We want to find the pressure at which the lattice parameter c of Cd5Te4Se (I4/mmm) comes to 29.292 Å, to within 0.030 Å, using LDA calculations in CP2K 2026.2. The calculations can be done at 0, 1, 2, 3 and 4 GPa and at no other settings.

The first run, at 0 GPa, gives 29.578 Å.

Our current value was too high. Physics helps here: pressure usually shortens the lattice parameters. That fixes the side of the next setting, 2 GPa, and the run there gave 29.283 Å. This lies close enough to the target value of 29.292 Å, so no further runs are needed.